The task is to find the biaxial strain in the (001) plane giving InCu7O4 (C2/m) a volume per atom of 14.917 Å³, to within 0.007 Å³. Runs are done with PBE in GPAW. Runs are possible only at 0, +1.2, +2.4 and +3.6 %.

Starting at 0 % gives 14.857 Å³.
So far the result is too low, and stretching a crystal usually gives it more volume. The search therefore moves to +2.4 %, giving 14.962 Å³.
A linear estimate from the last two runs puts the target near +1.4 %. We run at +1.2 %, the closest available setting, and get 14.918 Å³.
The result meets the target of 14.917 Å³ within tolerance, and the search is complete.